The strain along [0001] under uniaxial stress is sought at which the band gap of BaAlGeH (P3m1) reaches 0.98 eV, within 0.01 eV. This is answered by calculations with r2SCAN in GPAW 26.7.0. For the structures, an earlier relaxation with PBEsol was used. Available settings: -1.6, -0.8, 0, +0.8 and +1.6 %. No other settings can be run.

At 0 %, a first value of 0.96 eV is obtained. This result is too low. To find the direction, a second run is needed. At -0.8 %, it gives 0.93 eV. A straight line through the last two results points to about +0.53 %. The closest available setting, +0.8 %, gives 0.98 eV. With this, the tolerance is met after three runs. No further runs are made.